# Which biaxial strain in the (001) plane brings Si2GeN4 (P2_1/m) to the wanted minimum direct gap?

The task is to find the biaxial strain in the (001) plane that brings the minimum direct gap of Si2GeN4 (P2_1/m) to 3.477 eV, within 0.008 eV. Calculations with PBE in GPAW answer it. At present the workflow accepts just the settings -0.8, 0, +0.8 and +1.6 %.

At 0 %, the first calculation yields 3.528 eV.

We are above the target, but one result cannot show the direction. A second run at -0.8 % gives 3.569 eV.

By a linear estimate, the target lies at about +1.00 %. The run at +0.8 %, the nearest available setting, gives 3.473 eV.

That meets the tolerance, and the search for 3.477 eV ends here.